To identify which of 10 crystals that contain hafnium had a formation energy of -1.54 eV/atom within 0.05 eV/atom, the candidates were calculated individually with rVV10 in VASP. For all candidates, the mean atomic mass was available beforehand. The values are listed below.

```
candidate,structure,mean atomic mass (u)
HfCuGe2O5,P3m1,51.92
HfMoTe4,Pm,130.81
HfPtTe4,P2/m,147.33
HfVSe2S2,P-3m1,75.25
HfVSe2S2,P3m1,75.25
HfTiSe6,Pm,87.52
HfAlRu3N3,P-6m2,68.84
HfS2,CdI2 type,80.87
HfVN2,R3m,64.36
HfNb2Ge3O9,P4mm,48.41
```

Earlier results for crystals that contain hafnium showed that those with a higher mean atomic mass mostly had a higher formation energy, and this guided the choice of candidates.

1. Starting with HfMoTe4, the calculation gave -0.40 eV/atom.
2. To lower the result, a candidate with a lower mean atomic mass was selected, namely HfVSe2S2 (P-3m1) (75.25 u). It gave -1.03 eV/atom.
3. As the value exceeded the target, the next candidate was HfCuGe2O5, whose mean atomic mass was lower at 51.92 u. The result was -1.72 eV/atom.
4. A linear estimate based on the last two results gave a mean atomic mass of about 58.01 u. The candidate HfVN2, with 64.36 u, was closest and resulted in -1.20 eV/atom.

The search, which comprised four runs in total, did not produce the wanted crystal. Its guiding rule and the results obtained up to that point required a mean atomic mass from 51.92 u to 64.36 u, and no remaining candidate met this condition. The nearest result, -1.72 eV/atom, belonged to HfCuGe2O5.